This search looks for the strain along [001] under uniaxial stress that gives Zn3Ni3Au2 (P-4m2) a mean nearest-neighbour distance of 2.6499 Å. The tolerance is 0.0004 Å. Each run uses CHGNet 0.3.0 in the chgnet package. The search is limited to -1.5, -0.75, 0, +0.75 and +1.5 %. Runs cannot be made at any other setting.

The opening run uses 0 %. It yields 2.6545 Å. Too high so far. To find the direction, the next run is at +0.75 %. The result is 2.6520 Å. A linear estimate from the last two runs points to about +1.38 %. The closest setting that can be used is +1.5 %. The result there is 2.6501 Å. The result meets the target of 2.6499 Å within the tolerance. The search stops after three runs.